Objective: find the biaxial strain in the (001) plane at which the c-axis lattice thermal conductivity at 300 K of AlP (zinc blende) reaches 84.7 W/(m K) within 0.3 W/(m K). Each run is a PBEsol calculation in VASP. Runs are available only at the following settings: -1, -0.5, +0.5 and +1 %.

Run 1, at +0.5 %: 82.3 W/(m K). The value is too low, and the direction of change is not yet known. A second run at +1 % gives 80.7 W/(m K).

A straight line through the last two runs reaches the target at about −0.25 %. The nearest available setting is −0.5 %, which gives 84.9 W/(m K). The search is terminated: the tolerance is satisfied after three runs.